Which biaxial strain in its plane brings the mean nearest-neighbour distance of WS2 (single layer) to 2.424 Å, within 0.001 Å? CHGNet 0.3.0+D3(BJ) calculations in the chgnet package give the answer. Calculations can be done at 0, +1, +2 and +4 % and at no other settings.

A first run at 0 % yields 2.414 Å. The current result is too low. This points to +1 %, because stretching a crystal usually moves its atoms apart, and the run at +1 % gives 2.418 Å.

A straight line through the two latest runs hits the target at about +2.5 %. At +2 %, the nearest available setting, the result is 2.424 Å. That is close enough to the target of 2.424 Å, and the search stops after three runs.